# Search over biaxial strain in the (110) plane for a target density in CdS (zinc blende)

At what biaxial strain in the (110) plane does the density of CdS (zinc blende) come to 4.814 g/cm³, within 0.007 g/cm³? To answer this, we ran calculations with PBEsol in VASP at a sequence of settings. Only the settings 0, +0.75, +1.5 and +2.25 % were available for runs, and no values between them have been computed.

The search opened with a run at +2.25 %, which gave 4.730 g/cm³. Since stretching a crystal usually lowers its density, and the value found so far was too low, the search shifted to +0.75 %, where the result was 4.800 g/cm³. That step was in the right direction but fell short, and going on to 0 % gave 4.836 g/cm³. The search ended without a setting that meets the tolerance. The target of 4.814 g/cm³ lies between the results for the neighbouring settings 0 % and +0.75 %, but neither comes close enough, and the nearer of the two is +0.75 % with 4.800 g/cm³. A straight line between the two results reaches the target at about +0.46 %.